**Finding a crystal with a chosen band gap among crystals of space group R-3**

Which of 10 crystals of space group R-3 has a band gap of 5.53 eV, within 0.20 eV? To find out, we calculate the band gap of one candidate after another with mBJ in VASP. The crystal structures used here had been relaxed beforehand with PBE.

To guide the choice, the table below gives the known mean atomic mass of every candidate.

| candidate | mean atomic mass (u) |
|---|---|
| MnSnO3 | 44.3 |
| LiPF6 | 19.0 |
| TaNbAg2O6 | 58.6 |
| AlCoO3 | 26.8 |
| ScAlO3 | 24.0 |
| LiNbO3 | 29.6 |
| ZnSnO3 | 46.4 |
| Li16Ta2N8O | 22.3 |
| Al2O3 | 20.4 |
| LiBiO3 | 52.8 |

For crystals of space group R-3, previous results indicate that the band gap is mostly smaller where the mean atomic mass is higher. This trend is used to choose candidates. We start with Al2O3, which gives 7.49 eV. The result lies above the target. We therefore move to a higher mean atomic mass and calculate AlCoO3 (26.8 u), which yields 3.88 eV. From a linear estimate through the last two results, the target lies near a mean atomic mass of 23.9 u. The closest remaining candidate is ScAlO3, at 24.0 u, which gives 5.57 eV. The search is complete after three runs, with this crystal as the result.